Among 11 crystals of space group I4/mmm, the aim is to find one with a density of 8.9 g/cm³, within 0.3 g/cm³, by calculating the density with PBEsol in VASP for one candidate after another.

For every candidate the mean atomic mass is already known, as listed below.

```
candidate  mean atomic mass (u)
NbP2                         52
TiAgGe                       76
AgW4                        169
Co2Ag                        75
Cs2CoO2                      71
CeIr2Si2                    116
K3IBr2                       67
Hf2TiCN2                     74
NdAu2Ge2                    137
HfAl3                        65
Zr2TiO6                      36
```

Since earlier results for crystals of space group I4/mmm show a higher mean atomic mass mostly going with a higher density, the candidates are chosen accordingly. The search starts with NbP2, which gives 6.1 g/cm³. With the result below the target, TiAgGe is chosen for its higher mean atomic mass of 76 u. It gives 7.7 g/cm³. That is too low, so a crystal with a higher mean atomic mass comes next: CeIr2Si2, whose mean atomic mass is 116 u. It gives 11.7 g/cm³. Taken together, the results so far and the rule guiding the search place the sought crystal at a mean atomic mass between 76 u and 116 u. None of the candidates not yet computed falls in that range, so the search closes after three runs without a match. The nearest value came from TiAgGe, at 7.7 g/cm³.